Finding the pressure that gives Rh (fcc) a chosen volume per atom

In this part I wanted to find out at which pressure the volume per atom of Rh (fcc) reaches 13.190 Å³, within 0.020 Å³. To answer this I ran calculations with PET-OMAD-S in UPET 0.3.1. The settings available to me were 0, 2, 4, 6 and 8 GPa, and no others.

I began with a run at 0 GPa, which gave 13.479 Å³. The value so far was too high. Since pressure lowers the volume per atom, I moved to 2 GPa, which gave 13.368 Å³.

I drew a straight line through my last two results, which crosses the target near 5.2 GPa. The nearest setting available was 6 GPa, giving 13.187 Å³. The result is within the tolerance, which ended the search after three runs.